### Determination of the pressure at which Sr2TiIrS6 (I4/m) attains a target mean nearest-neighbour distance

The question addressed here was at which pressure the mean nearest-neighbour distance of Sr2TiIrS6 (I4/m) would equal 2.4880 Å to within 0.0020 Å. It was answered with PBE calculations in VASP 6.6.1. The grid of settings comprised 0, 1.5, 3 and 6 GPa only.

A first calculation was made at 1.5 GPa and gave 2.4994 Å. Because pressure usually brings the atoms closer together, and the result up to that point was too high, 6 GPa was chosen next. It gave 2.4649 Å.

A linear estimate from the last two runs placed the target near 3.0 GPa, so the next run was made at 3 GPa, the closest available setting. It gave 2.4871 Å. The result met the target of 2.4880 Å within the tolerance, so no further runs were made.